The task is to pick, from 12 crystals of three elements, a crystal whose effective hole mass is 2.077 mₑ, give or take 0.070 mₑ. Each candidate is calculated in turn with PBE, using SIESTA 5.4.2. The crystal structures used here were relaxed beforehand with a different method, r2SCAN.

Before we begin, it helps to look at the band gap of each candidate. The values come from earlier calculations and are shown below.

```
candidate              band gap (eV)
Ga2HgSe4 (I-4)                 1.179
ZrCoBi (half-Heusler)          1.021
AlInO3 (R-3c)                  2.245
TaNbSe5 (Pmm2)                 0.572
AlGaS3 (Cc)                    2.320
LuAlO3 (P6_3/mmc)              3.549
CaY2Se4 (spinel)               2.176
LaNbO4 (Cmmm)                  1.909
Zn5Te4Se (R3m)                 0.917
AlBiO3 (P6_3/mmc)              1.387
Cs2CO3 (P6_3/mcm)              3.531
Zn4CdS5 (P3m1)                 1.663
```

Earlier results for crystals of three elements show that those with a larger band gap mostly have a larger effective hole mass as well. We can use this to guide our choice among the candidates. Our first choice is LaNbO4, and the calculation gives 1.296 mₑ. Too low. So the next pick has a larger band gap. Cs2CO3, with 3.531 eV, gives 2.101 mₑ. This falls within the tolerance, so the search is complete after two runs, and this crystal is our answer.